**Selecting one of the crystals that contain iridium by its formation energy**

The aim was to find, among 13 crystals that contain iridium, a crystal whose formation energy is -0.29 eV/atom to within 0.03 eV/atom. Each candidate was calculated separately using AM05 in VASP. Below, the candidates are listed with their mean atomic mass, known in advance.

```
candidate           mean atomic mass (u)
VIrRuGe (P4mm)                    104.22
ScIrSi3 (I4mm)                     64.29
IrW (Pmma)                        188.03
Al6CoIr3 (P3m1)                    79.75
Ti5Ir3 (P4/mmm)                   102.00
LaIrGe (I4_1md)                   134.59
TaNbIrRu5 (Pmm2)                  121.43
InIr3 (Cu3Au type)                172.87
Al4Ni3Cu2Ir (P3m1)                 60.33
LaIrSi3 (I4mm)                     83.08
NiPtIr2Si4 (Pm)                    93.82
TiIrRuGe (P4mm)                   103.45
In2Ir (P4/mmm)                    140.62
```

As a guide, earlier results for crystals that contain iridium suggest that a higher mean atomic mass usually goes with a higher formation energy, and candidates are chosen on that basis.

The first candidate is NiPtIr2Si4, with a calculated formation energy of -0.74 eV/atom. The value is too low. Moving to a higher mean atomic mass, the next candidate was In2Ir, with 140.62 u, and it gave -0.10 eV/atom. A linear estimate from the last two points places the target near a mean atomic mass of 126.73 u. The closest remaining candidate is TaNbIrRu5, at 121.43 u, which yielded -0.25 eV/atom. Draw a straight line through the last two points. It reaches the target at a mean atomic mass of roughly 116.31 u. VIrRuGe, at 104.22 u, is the closest match left. It gives -0.27 eV/atom. This crystal is accordingly the one that was being looked for, and no further candidates need to be examined.